The aim was a volume per atom of 15.896 Å³ for GaBAsN (P-6m2), with a tolerance of 0.030 Å³, reached by varying the biaxial strain in the (0001) plane. All runs were done in VASP at the r2SCAN+D3(BJ) level. Runs were available for -1, -0.5, 0, +0.5 and +1 %, and only for these.

At +1 %, the starting point, the result was 16.364 Å³. The result up to this point was too high, and stretching a crystal usually gives it more volume. The search accordingly moved to 0 %, where the value was 16.049 Å³. The straight line through the last two points crossed the target at about -0.49 %. At -0.5 %, the nearest setting, the result was 15.903 Å³. This was within the tolerance, and the search ended after three runs.

The following table records every run in the order it was made.

| strain (%) | volume per atom (Å³) |
|---|---|
| 1 | 16.364 |
| 0 | 16.049 |
| -0.5 | 15.903 |